Finding the biaxial strain in the (001) plane at which FeNiN (P4/mmm) reaches a set density

Target: a density of 7.297 g/cm³, within 0.010 g/cm³, for FeNiN (P4/mmm). Setting varied: biaxial strain in the (001) plane. Method: PBE in VASP. No setting other than 0, +0.5, +1 and +1.5 % can be run.

Run one, at 0 %: 7.331 g/cm³. So far the result is too high. Because stretching a crystal usually lowers its density, the search moves to +1 %. The result there is 7.221 g/cm³. A straight line through the last two runs reaches the target at about +0.31 %. The nearest available setting, +0.5 %, gives 7.276 g/cm³. No available setting reaches 7.297 g/cm³ within tolerance. The target lies between the results for 0 % and +0.5 %, and +0.5 % is the closer, at 7.276 g/cm³. A linear estimate places the target at about +0.31 %.